The strain along [0001] under uniaxial stress is sought at which the mean nearest-neighbour distance of In6SbAs3P2 (P31m) comes to 2.606 Å, to within 0.001 Å. Runs use GFN1-xTB with tblite. The answer is limited to the computed settings, which are -3, -2, -1 and 0 %.

Starting at 0 %, the run gives 2.615 Å. So far the value is too high. It is known that stretching a crystal usually moves its atoms apart. Accordingly −2 % is tried next and yields 2.605 Å. This value is close enough to 2.606 Å, so no further runs are needed. Total: two runs. Exactly 2.606 Å would lie at about −1.80 %, interpolated between the runs.